Finding the biaxial strain in the (100) plane that gives MgZn3O4 (Cm) a chosen minimum optical phonon frequency

Calculations with PBEsol in the unnamed code seek the biaxial strain in the (100) plane at which the minimum optical phonon frequency of MgZn3O4 (Cm) equals 91 cm⁻¹, within 1 cm⁻¹. Runs can be made at -2.4, -1.2, 0, +1.2 and +2.4 % only.

The search starts at 0 %. This gives 98 cm⁻¹.

This lies above the target. To find the direction, a run at -1.2 % follows. It yields 94 cm⁻¹.

The last two runs define a straight line. It meets the target at about -2.1 %. The next run is at -2.4 %, the nearest setting. The result is 91 cm⁻¹.

This is within the tolerance, and the search ended.